The aim here is to find the pressure that gives CuBiH4 (Cmmm) a lattice parameter b of 6.554 Å, within 0.020 Å. All runs use LDA, in SIESTA. Values can be obtained at 0, 1, 2, 3 and 4 GPa, but not in between.

The first setting is 0 GPa. It gives 6.818 Å.
The result so far is too high. Since pressure usually shortens the lattice parameters, the next setting is 1 GPa. It gives 6.670 Å.
A straight line through the last two runs reaches the target at about 1.8 GPa. The nearest setting available is 2 GPa. It gives 6.557 Å.
The search ends here. At 2 GPa, the value is 6.557 Å, within the tolerance. It took three runs.